Finding the biaxial strain in the (10-10) plane that gives Si4GeSn2C5 (P3m1) a set mean nearest-neighbour distance

We calculate the mean nearest-neighbour distance of Si4GeSn2C5 (P3m1) with r2SCAN in VASP 6.6.1 at several values of the biaxial strain in the (10-10) plane until it equals 1.989 Å within 0.001 Å. The search is restricted to the settings 0, +1.2, +2.4 and +3.6 %.

Start at +3.6 %, which gives 2.005 Å. Stretching a crystal usually moves its atoms apart. With the value too high, the search moves to +2.4 %, which gives 1.998 Å. A linear estimate puts the target at about +0.9 %, so +1.2 % is next and gives 1.989 Å. This matches 1.989 Å within the tolerance. The search ends after three runs.